Setting the change in volume per atom of VMnAsP (P3m1) by adjusting the pressure

The aim is to find the pressure giving VMnAsP (P3m1) a change in volume per atom of −5.162 %, accurate to 0.200 %. Each run is a CHGNet 0.3.0 calculation in the chgnet package. We can run calculations at 1.5, 3, 4.5 and 6 GPa and at no other settings.

We start at 1.5 GPa, which gives −2.861 %. The first run used the setting at one end of the range, and its value came out too high. That leaves only the settings on one side, so 4.5 GPa is tried next. It gives −4.499 %. Drawing a straight line through the last two results puts the target at roughly 5.7 GPa. We therefore run at 6 GPa, the closest setting available, and get −5.629 %. The target of −5.162 % sits between the values for the adjacent settings 4.5 GPa and 6 GPa, and neither lies within the tolerance. The search therefore stops with no setting found. The best of the two is 6 GPa, at −5.629 %, and linear interpolation suggests the target would be reached at about 5.4 GPa.